Selecting from crystals of space group P6/mmm by volume per atom

The question is which of 15 crystals of space group P6/mmm reaches a volume per atom of 22.9 Å³, within 0.7 Å³. We answer it by calculating one candidate after the other with PBE in VASP.

Before any calculation, we already know the mean atomic mass of each candidate, as listed below.

```
candidate  mean atomic mass (u)
CsH6                         20
Mg3GeN                       32
Au2S3                        98
Sc2Cu3                       56
InSb2As3                     97
CO2                          15
GaS2                         45
Mg4C3                        19
Rb3TaP2                      83
PtSi4Ge                      63
Ge5F                         64
ScBSb3                       84
SiSbSe                       76
Ga3B2As                      51
Sm2RhB2                      85
```

A useful guide comes from earlier results for crystals of space group P6/mmm. Those with a higher mean atomic mass mostly have a larger volume per atom, so we pick candidates with this in mind. First we calculate Au2S3 and find 29.2 Å³. This is too high, so we turn to a crystal with a lower mean atomic mass: SiSbSe, whose mean atomic mass is 76 u. It gives 23.1 Å³. This value is within the tolerance, so this crystal is the one we wanted.